I look for a density of 5.23 g/cm³, within 0.30 g/cm³, among 13 crystals that contain germanium. Each candidate is calculated separately with SevenNet-0 in SevenNet. The table gives the known mean atomic mass of every candidate.

```
candidate  structure  mean atomic mass (u)
Pd3GeSn2        R-3m                   105
MgGeO3          Cmcm                    29
ZnGeAsP          R3m                    61
SiGe2SnO8         C2                    35
Zn2GeO4         Cmmm                    38
WGe2SnO8        P2/m                    48
Pd3GePb2        R-3m                   134
ScAuGe        P6_3mc                   105
NiPtSiGe          Pm                    89
SiGe5N8         R-3m                    36
Ge11C           P3m1                    68
Si9Ge            I-4                    33
K2GeSnO4          C2                    42
```

Previous results for crystals that contain germanium link mean atomic mass and density. Those with a higher mean atomic mass mostly have a higher density, and I choose on that basis. I start with WGe2SnO8. Its density comes out at 7.17 g/cm³. Too high. Moving to a lower mean atomic mass, the next choice is MgGeO3 (29 u), which yields 5.11 g/cm³. That is the crystal sought. I needed two runs to find it.